**Tuning the band gap of GaSb (zinc blende) by uniaxial strain along z**

At which uniaxial strain along z does the band gap of GaSb (zinc blende) reach 0.41 eV, within 0.01 eV? Calculations with r2SCAN in the unnamed code answer this. The available settings are limited to -3, -2.5, -2, -1.5, -1, -0.5 and 0 %.

A first calculation at -0.5 % yields 0.43 eV. With the result too high and only one run so far, a second is made at -2 %: 0.48 eV. By a straight line through the two latest values, the target lies at about +0.10 %. At 0 %, the nearest setting, the result is 0.41 eV. This is within the tolerance. The search ends after three runs.